Determination of the biaxial strain in the (0001) plane required for a target mean nearest-neighbour distance in Mg3P2 (P-3m1)

Calculations at the PBEsol level with VASP were used to find the biaxial strain in the (0001) plane for which the mean nearest-neighbour distance of Mg3P2 (P-3m1) equals 2.565 Å to within 0.002 Å. The search is limited to the values -1, -0.5, 0, +0.5 and +1 %, at which calculations can be performed.

A first run at 0 % gave 2.579 Å. The value obtained so far was too high. Since stretching a crystal usually moves its atoms apart, the search moved to -0.5 %, which gave 2.570 Å. A linear estimate based on the last two results places the target near -0.78 %. The closest available setting is -1 %, at which 2.562 Å was obtained. The target of 2.565 Å falls between the results obtained with -1 % and -0.5 %, which are neighbouring settings, yet neither result lies within the tolerance. The nearer value, 2.562 Å, corresponds to -1 %. An estimate of approximately -0.81 % is obtained by linear interpolation.